The question is which of 9 crystals that contain indium has a minimum direct gap within 0.06 eV of 2.03 eV. r2SCAN calculations in VASP are done for one candidate at a time. Earlier calculations provide the formation energy for all candidates, as listed below.

| candidate | formation energy (eV/atom) |
|---|---|
| YSc4InN6 (P2/m) | -1.7699 |
| AlGa3InSbAs4 (Cm) | -0.3978 |
| AlIn2As3 (Imm2) | -0.4665 |
| Sc2Al3InN6 (Amm2) | -1.2941 |
| Ga3In2As5 (R3m) | -0.3997 |
| InAgSi2O6 (I-42m) | -1.9312 |
| AlGaIn2N4 (P-4m2) | -0.5837 |
| AlGaIn3P5 (R3m) | -0.4419 |
| ScInB2S6 (R-3) | -0.9256 |

For crystals that contain indium, earlier results indicate that the minimum direct gap is mostly smaller when the formation energy is higher. This rule guided the next choice.

The first calculation is for Sc2Al3InN6 and gives 2.19 eV. Too high a value calls for a higher formation energy. The next candidate, ScInB2S6 with -0.9256 eV/atom, gives 2.00 eV. The search ends here, as this crystal fits the target. In total, two runs were made.